# The biaxial strain in the (001) plane at which BaSrAl7Ge (P4mm) reaches a target mean nearest-neighbour distance

Calculations with PET-OMat-S in UPET locate the biaxial strain in the (001) plane at which the mean nearest-neighbour distance of BaSrAl7Ge (P4mm) comes to 2.844 Å, accepting a deviation of 0.001 Å. We compute this quantity only at 0, +1, +2 and +3 %.

At 0 %, the calculation yields 2.823 Å. With the current value too low, we turn to +2 %, because stretching a crystal usually moves its atoms apart. This run yields 2.844 Å. The result meets the tolerance, and no further runs are needed.